Using PBE in VASP 6.6.1, we calculate the surface energy of one candidate after another from 11 films that contain tantalum until one comes within 0.10 J/m² of 0.51 J/m². For each candidate, the mean nearest-neighbour distance is already known from previous calculations. These values are collected below.

| candidate | crystal structure | film | mean nearest-neighbour distance (Å) |
|---|---|---|---|
| YTaO4(100) | I-4m2 | 4.0 Å | 1.9689 |
| TaMoN2(11-20) | P6_3/mmc | 7.3 Å | 2.1060 |
| TiTaSi4(010) | Amm2 | 7.1 Å | 2.4774 |
| TaMo(100) | Cmmm | 8.1 Å | 2.6795 |
| ScTaO4(100) | Cmmm | 10.1 Å | 1.9496 |
| TaNbO5(100) | Pmn2_1 | 3.9 Å | 1.8562 |
| Ta2SeC(11-20) | P-6m2 | 9.5 Å | 2.2859 |
| TaNi3(100) | Pmmn | 8.5 Å | 2.5095 |
| TaCo2Ag(110) | Heusler | 6.4 Å | 2.5351 |
| TaVC(11-20) | P3m1 | 6.1 Å | 2.0261 |
| TaW(100) | Cmmm | 6.5 Å | 2.6638 |

Earlier results for films that contain tantalum show that those with a larger mean nearest-neighbour distance mostly have a higher surface energy. This guides the choice of the next candidate.

The first candidate is TaCo2Ag(110), whose surface energy comes out as 1.98 J/m².

The result is above the target. We therefore move to a smaller mean nearest-neighbour distance and take TaMoN2(11-20) (2.1060 Å), which gives 2.64 J/m².

With TaMoN2(11-20) the value moved in the wrong direction, which shows that mean nearest-neighbour distance does not decide everything. The search continues. Since the value exceeds the target, the next candidate should have a smaller mean nearest-neighbour distance. This is TaNbO5(100), at 1.8562 Å, which yields 0.52 J/m².

This crystal meets the requirement, and the search is complete.